**Band gap of Al2Ga6Te3Se3S2 (Pm) as a function of pressure**

Using PBE+D3(BJ) in GPAW, runs at several settings of the pressure are made until the band gap of Al2Ga6Te3Se3S2 (Pm) lies within 0.02 eV of 0.41 eV. The available settings are limited to 0, 1.5, 3, 4.5 and 6 GPa.

The search begins at 0 GPa, with a result of 0.77 eV. The value from the first run, at the end of the range, is too high. The search therefore continues on the one remaining side with 3 GPa, which yields 0.49 eV.

A straight line through the two latest runs meets the target at roughly 3.9 GPa. The next run is therefore at 4.5 GPa, the nearest available setting, giving 0.42 eV. The result lies within the tolerance, so the search stops here.

Each run described above appears in the table below, in the order in which it was made.

```
pressure (GPa)  band gap (eV)
0                        0.77
3                        0.49
4.5                      0.42
```